**Which of the crystals of three elements has the wanted minimum direct gap**

Which of 10 crystals of three elements has a minimum direct gap of 3.311 eV, within 0.100 eV? The minimum direct gap is calculated for one candidate at a time, with r2SCAN+D3(BJ)-ATM+SOC in the unnamed code.

Earlier calculations give the mean nearest-neighbour distance of each candidate. The table lists these values.

| candidate | structure | mean nearest-neighbour distance (Å) |
|---|---|---|
| MoTeS | P6_3mc | 2.521 |
| HgZnTe2 | R3m | 2.686 |
| LuVO4 | I4_1/amd | 1.793 |
| KLiO | I4/mmm | 2.082 |
| Hf2GeN4 | I-42d | 1.914 |
| NaTaO3 | cubic perovskite | 2.132 |
| Zn5CdTe6 | P31m | 2.648 |
| MgHgTe2 | R3m | 2.796 |
| GaTlS2 | P-6m2 | 2.465 |
| Al2GaSb3 | P3m1 | 2.654 |

Earlier results for crystals of three elements show a trend. Those with a larger mean nearest-neighbour distance mostly have a smaller minimum direct gap. We use this to guide the choice. The first candidate is KLiO. Its minimum direct gap comes out at 1.978 eV. The result is below the target. The next choice is LuVO4, with a smaller mean nearest-neighbour distance of 1.793 Å. It gives 3.326 eV. This crystal is the one we looked for. The search ends here.